Finding the biaxial strain in the (0001) plane that gives BeTe (wurtzite) a chosen maximum zone-centre phonon frequency without LO shift

Which biaxial strain in the (0001) plane gives BeTe (wurtzite) a maximum zone-centre phonon frequency without LO shift of 522.5 cm⁻¹, within 1.0 cm⁻¹? To find out, we calculate the maximum zone-centre phonon frequency without LO shift with PBEsol in the unnamed plane-wave code at several settings. We can carry out runs at -2.25, -1.5, -0.75 and 0 % and at no other settings.

Starting at 0 %, we find 509.1 cm⁻¹. An extreme setting was used first, and it produced a value below what we want. The search can only go one way from there. The next run, with −1.5 %, gives 518.9 cm⁻¹. A straight line through the last two runs reaches the target at about −2.05 %. The nearest setting available is −2.25 %, which gives 524.4 cm⁻¹. Between −2.25 % and −1.5 % the result passes 522.5 cm⁻¹, but there is no setting in between to try, and neither end lies close enough. We report −2.25 % as the closest, with 524.4 cm⁻¹. A linear estimate places the target near −1.99 %.